Tuning the transverse strain of Cd4SiSnO8 (I-4) by strain along [001] under uniaxial stress

Question: at which strain along [001] under uniaxial stress does the transverse strain of Cd4SiSnO8 (I-4) reach -0.60 %, within 0.06 %? Answered by calculations with PBEsol in Quantum ESPRESSO. Runs can be made only at -1.5, -0.75, +0.75 and +1.5 %.

Run 1 (-0.75 %): 0.30 %. The value so far is too high. Since a crystal that is stretched in one direction usually shrinks across it, the next setting is +1.5 %, on the side this indicates. It gives -0.59 %. This is close enough to the target, and the search ends here after two runs.